Our goal is to find, among 16 crystals that contain niobium, a crystal with a density of states near the Fermi level of 0.42 states/eV per atom, to within 0.02 states/eV per atom. The density of states near the Fermi level is calculated with r2SCAN in VASP, one candidate at a time.

For every candidate we already know the mean atomic mass, listed below.

\begin{tabular}{lrr}
\hline
candidate & structure & mean atomic mass (u) \\
\hline
ZrNbIr2 & Amm2 & 142.14 \\
HfTiNb2N4 & Pmm2 & 58.52 \\
Nb3Ag4 & I4/mmm & 101.46 \\
Sr2NbBiO6 & P4/mmm & 57.31 \\
NbMo2CN2 & I4mm & 54.14 \\
TiTaNb2C4 & P4mm & 57.83 \\
NbAs & rock salt & 83.91 \\
NbCr2MoN2 & P4mm & 53.48 \\
SrNbO3 & cubic perovskite & 45.70 \\
Ta3Nb2C5 & C2/m & 78.87 \\
TaNbSi2 & P4/mmm & 82.51 \\
Hf5NbC3 & P31m & 113.49 \\
Sr2TiNbO6 & I4/m & 41.20 \\
Nb4CN3 & Pm-3m & 53.21 \\
Ta3Nb3Al4 & Amm2 & 92.95 \\
TiNb2N3 & Immm & 45.95 \\
\hline
\end{tabular}

We can use a trend from earlier results: among crystals that contain niobium, the mean atomic mass and the density of states near the Fermi level mostly rise together. So when the density of states near the Fermi level should be higher, we pick a candidate whose mean atomic mass is higher. Starting with Nb4CN3, the density of states near the Fermi level is 0.46 states/eV per atom. The result exceeds the target, so a lower mean atomic mass is needed. TiNb2N3 has 45.95 u and gives 0.42 states/eV per atom. This is the crystal we were looking for, so the search ends here.